## Selection of a crystal by elastic constant C33 among crystals that contain silver

Target: an elastic constant C33 of 129.12 GPa, within 6.00 GPa. Candidates: 8 crystals that contain silver. Method: PBEsol in the unnamed code, one candidate per run. Values of formation energy for each candidate, from earlier calculations, are listed below.

| candidate | structure | formation energy (eV/atom) |
|---|---|---|
| Hf2AgSb3 | P-4m2 | -0.3843 |
| Al3CuAg | P3m1 | -0.0689 |
| Co2AgMo | P4/mmm | 0.4231 |
| Cs5AgTe3 | P-62m | -0.8095 |
| TiGa2Ag | P-6m2 | -0.2438 |
| Sc2CuAgS4 | I-42m | -1.1520 |
| NbAlCuAg | P4mm | -0.1151 |
| AlNiAg | I4mm | -0.2588 |

Earlier results show that elastic constants C33 of crystals that contain silver mostly rise with their formation energies. The choice of candidates follows this. Starting with Cs5AgTe3, the result is 14.38 GPa. Too low. Moving to a higher formation energy, the next run is NbAlCuAg (formation energy -0.1151 eV/atom), with a result of 186.01 GPa. A linear estimate from the last two results gives a formation energy of roughly -0.3453 eV/atom. The closest remaining candidate is Hf2AgSb3 (-0.3843 eV/atom), with a result of 170.82 GPa. The three runs completed do not yield the wanted crystal. Taken together with the search rule, they bound its formation energy between -0.8095 eV/atom and -0.3843 eV/atom. None of the candidates not yet computed has a formation energy in that interval, so the search stops here. The closest result was Hf2AgSb3's, at 170.82 GPa.